For Mg4ZnCdO6 (Pm), runs with r2SCAN in VASP search for the biaxial strain in the (001) plane that brings the band gap to 3.168 eV, within 0.006 eV. Sampling is restricted to -1, -0.5, 0, +0.5 and +1 %, with nothing in between.

At -0.5 %, the first run gives 3.196 eV. Since the value is too high and a single run cannot tell the direction, 0 % is tried next, giving 3.166 eV. The target of 3.168 eV is met within the tolerance, and the search is complete after two runs.